This section searches 15 crystals of three elements for a Debye temperature of 475.47 K within 20.00 K, calculating one candidate at a time with SevenNet-0 in SevenNet 0.13.0.

The table below gives the known mean atomic mass of every candidate.

```
candidate	structure	mean atomic mass (u)
NbCrC2	R-3m	42
ZrSiO4	I4_1/amd	31
ScAu7Pt	Imm2	180
TaW2Mo	Heusler	161
Si7GeC8	R3m	23
TiTaW2	F-43m	149
Ta2SeC	P-6m2	113
Hf4WC5	R-3m	96
MgCdO2	P-4m2	42
MgFeCo2	Heusler	50
PdPtSi2	Pmn2_1	89
FeCo2Pb	Heusler	95
Cd2Pb3Se5	C2/m	124
YNbO4	P2/c	41
Zn3CdO4	P-43m	47
```

The selection relies on a trend found earlier for crystals of three elements: a higher mean atomic mass mostly accompanies a lower Debye temperature. MgCdO2 is calculated first and gives 343.17 K. Too low a result calls for a lower mean atomic mass. The candidate Si7GeC8, at 23 u, gives 863.01 K. A straight line through the two latest results reaches the target at a mean atomic mass near 37 u. With 41 u, YNbO4 is the nearest remaining candidate and gives 463.23 K. This is the crystal that was looked for, and the search stops here.